We need the thickness of a film with (110) faces that brings the electron affinity of CaMgGe (half-Heusler) to 2.981 eV, within 0.010 eV. Runs are made with PBE in the unnamed plane-wave code. Results can be obtained only for 4.8, 9.6, 14.4 and 19.2 Å.

Start at 9.6 Å. Result: 2.956 eV. The value is below target. To find the direction, we run at 14.4 Å. Result: 2.987 eV. This is within the tolerance. The search ends after two runs.